# Search over biaxial strain in its plane for a prescribed minimum direct gap of SnSe (single layer)

To identify the biaxial strain in its plane giving a minimum direct gap of 0.98 eV (tolerance 0.02 eV) for SnSe (single layer), we performed LDA (VWN) calculations in FLEUR MaX-R8.1 at several settings. The atomic positions and cell parameters used were those obtained from a previous PBE relaxation. Runs are available at 0, +1.2, +2.4 and +4.8 % and at no other settings.

At 0 %, the calculated value is 0.89 eV. An undershoot at the very first run, which used the outermost setting, leaves a single direction open. Moving one step in that direction, to +1.2 %, gives 0.99 eV. This meets the target within the tolerance, and the search is therefore complete. Interpolated between the calculated settings, the exact value 0.98 eV lies at approximately +1.08 %.